The search concerns BaTiO3 (cubic perovskite): which shear strain between [001] and [110] gives a mean nearest-neighbour distance of 2.1491 Å, within 0.0005 Å? It is carried out with WC in ABINIT. No settings other than 0, +1.8, +3.6 and +5.4 % are available for runs.

At 0 %, the first result is 2.1561 Å. An extreme setting was used first and produced a result above the target. Only one side of the range is left to search. +1.8 % gave 2.1527 Å. A straight line through the last two runs reaches the target at about +3.7 %. The nearest available setting, +3.6 %, gives 2.1492 Å. This result lies within the tolerance, so no further runs are needed. Total: three runs.

All runs described above are listed below in the order in which they were made.

| strain (%) | mean nearest-neighbour distance (Å) |
|---|---|
| 0 | 2.1561 |
| 1.8 | 2.1527 |
| 3.6 | 2.1492 |